Which of 11 indium-doped crystals has a maximum gap near the Fermi level of 2.620 eV, within 0.060 eV? To answer this, the maximum gap near the Fermi level is calculated candidate by candidate at the r2SCAN level using VASP 6.6.1. The table below gives the distance to the site's neighbours of each candidate, taken from previous calculations.

```
candidate   crystal structure                      defect  mean distance to neighbours (Å)
CdP2                   Pna2_1  In-doped, cell of 24 atoms                            2.612
SrF2                 fluorite  In-doped, cell of 24 atoms                            2.467
MgMoO4                   P2/c  In-doped, cell of 24 atoms                            2.157
Cd6SeS5                    Cm  In-doped, cell of 36 atoms                            2.603
Zn3Cd2Se4S                R3m  In-doped, cell of 40 atoms                            2.608
ZnSiO3                    R3m  In-doped, cell of 35 atoms                            2.173
TiSiC2                   P3m1  In-doped, cell of 36 atoms                            2.200
Si3Ge3N8                   C2  In-doped, cell of 28 atoms                            2.079
ZnSnP2                  I-42d  In-doped, cell of 32 atoms                            2.536
Na2CdSiO4              C222_1  In-doped, cell of 32 atoms                            2.036
TiSn3SeS7                  Cm  In-doped, cell of 24 atoms                            2.632
```

Previous results for indium-doped crystals reveal an inverse correlation: those with a larger distance to the site's neighbours mostly exhibit a smaller maximum gap near the Fermi level. This informs the order of evaluation.

For the first candidate, In-doped ZnSnP2, the calculated maximum gap near the Fermi level is 1.222 eV. Since the result lies below the target, the next candidate should have a smaller distance to the site's neighbours. The choice is In-doped ZnSiO3 (2.173 Å), giving 2.637 eV. This crystal therefore meets the criterion of 2.620 eV, and the search concludes after two runs.